**Te (P3_121): reaching a target band gap by varying the share of Te replaced by Se**

For Te (P3_121), the share of Te replaced by Se is changed until the band gap comes to 0.17 eV, within 0.03 eV. Method: r2SCAN+D4. Program: VASP. Before these calculations, all structures had been relaxed with PBE+D3(BJ). Runs are available only at 16.7, 50, 83.3 and 100 %.

The search starts at 83.3 %. The result is 0.50 eV. That is too high. One run does not show which way to go. A second run is made at 16.7 %. It gives 0.18 eV. That is close enough to 0.17 eV. Search done after two runs.